Target: an ionisation energy of 9.63 eV for MoO3 (single layer), within 0.01 eV. The biaxial strain in its plane is varied in HSE06 runs with VASP. The geometries used here were relaxed with PBE beforehand. The only available settings are -1.6, -0.8, 0, +0.8 and +1.6 %.

At 0 %, the first run gives 9.58 eV.

That is too low, and one run does not show which way to go, so a second run follows at +1.6 %: 9.69 eV.

The linear estimate from the last two runs is about +0.73 %, so the next run is at +0.8 %, the nearest setting: 9.63 eV.

This is within tolerance of the target, so the search ends.